## Crystals of space group P3m1: finding a match for a target elastic constant C44

Here we have 12 crystals of space group P3m1, and we want the one whose elastic constant C44 is 93.33 GPa, within 5.00 GPa. We'll compute elastic constant C44 candidate by candidate with r2SCAN in VASP. Let's start from what we have: the volume per atom of every candidate, known from earlier calculations.

| candidate | volume per atom (Å³) |
|---|---|
| HfWC | 14.0 |
| YScAlN3 | 11.4 |
| B2PN | 8.8 |
| HfWSi | 17.8 |
| Al2InBi3 | 34.6 |
| Cd2TeSe | 32.0 |
| Sn3TeSeS | 28.4 |
| Hg4TeSe3 | 31.2 |
| InBPN | 13.9 |
| AlGa5As6 | 22.8 |
| Cd4TeS3 | 27.7 |
| MgHg2Te2Se | 32.8 |

Earlier results for crystals of space group P3m1 show that those with a larger volume per atom mostly have a lower elastic constant C44. We can use that to guide the choice.

We begin with HfWC and get an elastic constant C44 of 124.96 GPa. Too high. Next is HfWSi, whose volume per atom is larger at 17.8 Å³, and it gives 90.12 GPa. So the search stops here: this crystal is the one, found after two runs.